In this part we want to find which of 8 sheets that contain oxygen has an ionisation energy of 7.0 eV, within 0.1 eV. The ionisation energy is calculated for one candidate at a time with LDA in GPAW 26.7.0.

Here are the mean nearest-neighbour distances of all the candidates, as found in earlier calculations.

```
candidate                         form  mean nearest-neighbour distance (Å)
ZrO2                      single layer                                2.082
CdPb3O4                   single layer                                2.250
WO2                       single layer                                2.014
HfO2                      single layer                                2.077
PtO2       parallel, O over a deeper O                                2.000
CdMoTeO6                  single layer                                1.842
PbO                       single layer                                2.286
TiO2                      single layer                                1.947
```

Our choice was guided by earlier results for sheets that contain oxygen, where those with a larger mean nearest-neighbour distance mostly have a lower ionisation energy.

For WO2, our first candidate, we get an ionisation energy of 6.5 eV. That falls short of the target. Moving to a smaller mean nearest-neighbour distance, we tried TiO2 at 1.947 Å, which gives 8.6 eV. From a straight line through the last two results, the target lies at a mean nearest-neighbour distance of about 1.998 Å. The nearest candidate left is PtO2, with 2.000 Å, giving 7.0 eV. Since this is within the tolerance of the target, we can stop here.